I searched for the biaxial strain in the (110) plane at which the band gap of AlAs (zinc blende) comes to 1.122 eV, with a tolerance of 0.020 eV, running PBEsol in Quantum ESPRESSO. I can only run the calculations at -2.4, -1.6, -0.8 and 0 %, so the answer has to come from one of those settings.

At 0 % the first calculation gives 1.338 eV. With the first run placed at one end of the range of settings and its result too high, all remaining candidates lie on a single side. Among them, -0.8 % comes next, and it gives 1.240 eV. From a linear estimate on the last two runs, the target should be at about -1.76 %. I went with -1.6 %, the nearest option, and it gives 1.115 eV. Since this is within the tolerance, I ended the search here.